A screen of sheets that contain indium for a chosen ionisation energy

We screened 8 sheets that contain indium for an ionisation energy of 8.0 eV, within 0.1 eV, by calculating one candidate at a time with r2SCAN+rVV10 in VASP 6.6.1. Structural relaxation had been performed beforehand with PBE+D3(BJ).

Prior calculations supplied the band gap for the candidates, which is tabulated as follows.

| candidate | form | band gap (eV) |
|---|---|---|
| InS | parallel, S over In | 1.82 |
| In2TeSe | 2 layers | 1.16 |
| InAgI4 | single layer | 0.99 |
| GaInTe2 | single layer | 1.78 |
| InBrO | 2 layers | 2.76 |
| Ga2InSe2S | single layer | 2.33 |
| InClO | 2 layers | 3.06 |
| InTe | parallel, Te over In | 1.28 |

Among sheets that contain indium, a larger band gap had mostly gone with a higher ionisation energy in earlier results, and this was used to select the next candidate.

The calculation for InTe, the first candidate, yielded 5.3 eV.

This result was too low, so a crystal with a larger band gap was taken next: InClO, with 3.06 eV, gave 8.0 eV.

This crystal was therefore identified as the one sought, and the search ended after two runs.